### Screening of films that contain tellurium for a set electron affinity

Which of 8 films that contain tellurium has an electron affinity of 2.8 eV, within 0.1 eV? The electron affinity is calculated with PW91 in SIESTA, one candidate at a time.

The table below lists the band gap of each candidate, taken from earlier calculations.

| candidate | crystal structure | film | band gap (eV) |
|---|---|---|---|
| MgTe(11-20) | wurtzite | 11.4 Å | 2.7 |
| Mg2TeSe(11-20) | – | 9 Å, Se at the surface | 2.7 |
| Mg2TeS(11-20) | – | 9 Å, S at the surface | 2.8 |
| CdHgTeSe(11-20) | R3m | 9.1 Å | 1.1 |
| MgZnTe2(100) | Pmn2_1 | 4.5 Å | 3.1 |
| Zn3TeS2(10-10) | – | 10 Å, Te at the surface | 0.9 |
| Mg2Zn2TeSe3(11-20) | – | 8 Å, Te at the surface | 2.2 |
| ZnCdTe2(11-20) | R3m | 9.0 Å | 1.6 |

Guiding the choice here is a trend from earlier results for films that contain tellurium, in which a larger band gap mostly comes with a smaller electron affinity.

First, Mg2Zn2TeSe3(11-20) is calculated, giving 3.5 eV.

MgZnTe2(100) follows, as its band gap of 3.1 eV is larger and the last result was too high. The result is 2.7 eV.

At 2.7 eV, MgZnTe2(100) meets the target. In total, two runs were made.